rev-vdW-DF2 calculations in VASP are used to find the biaxial strain in the (001) plane at which the effective electron mass of WMoO6 (Pmc2_1) equals 0.864 mₑ to within 0.009 mₑ. Runs are available at 0, +0.5, +1 and +1.5 % and at no other settings.

We begin at 0 % and obtain 0.801 mₑ. With the starting setting at the edge of what is available and its result below the target, the search can only proceed in one direction. It moves to +1 %, where the calculation returns 0.931 mₑ. Fitting a straight line through the last two runs, we expect the target near +0.48 %. The closest setting available is +0.5 %, and there the result is 0.859 mₑ. That is within the tolerance, and the search stops here, after three runs in total.